The aim here is to find the shear strain between [001] and [010] at which the mean nearest-neighbour distance of TaNbAsP (Imm2) reaches 2.5534 Å, to within 0.0007 Å. This was done with calculations using PET-OMat-S in UPET. The calculations were limited to the settings 0, +2.25, +4.5 and +6.75 %. Any answer therefore refers to one of these values rather than to a point in between.

The first run, at 0 %, gives 2.5667 Å.
The first run used the setting at one end of the available range, and the value it gave was too high. This meant that only the settings on one side of it were left to try, so the next run used +2.25 %, which gave 2.5629 Å.
A linear estimate from the last two runs puts the target at roughly +7.9 %, so the next run was at +6.75 %, the closest setting available. It gives 2.5531 Å.
Since this is within the tolerance, the search stopped at this point, having taken three runs.